## Search over share of Sb replaced by Si for a wanted distance to the site's neighbours of TaNb5Sb6 (Cm)

For TaNb5Sb6 (Cm), the share of Sb replaced by Si was sought at which the distance to the site's neighbours equalled 2.621 Å to within 0.005 Å. The runs used LDA in VASP. Calculations could be carried out only at 0, 5.56, 8.33 and 16.67 %.

The first run, at 5.56 %, gave 2.631 Å. The result was too high. With only one point, the direction was unknown, so 8.33 % was tried next, and it gave 2.619 Å. The tolerance was met at this point, and the search ended.